## Finding the pressure that gives CsNaS (P4/nmm) a chosen volume per atom

At what pressure does the volume per atom of CsNaS (P4/nmm) come to 28.154 Å³, give or take 0.080 Å³? This search answers the question with PBEsol calculations run in VASP. Runs are available at 0, 0.5, 1 and 1.5 GPa and at no other settings.

A first calculation at 0 GPa returns 29.296 Å³.

The value obtained so far is too high. Since pressure lowers the volume per atom, the next run uses 1 GPa, which gives 28.178 Å³. That is within the tolerance, and the search stops here, after two runs in total.